This search determines the pressure that gives SrZrSnPbO6 (P4/mmm) a band gap of 1.94 eV within 0.02 eV. Each run is a PBEsol calculation in SIESTA 5.4.2. The available settings are limited to 0, 2.5, 5 and 7.5 GPa.

The search begins at 5 GPa, which gives 2.10 eV. The result lies above the target. With only one run the trend is unknown, so 2.5 GPa is tried next and gives 1.94 eV. This run is within the tolerance. No further settings are tried.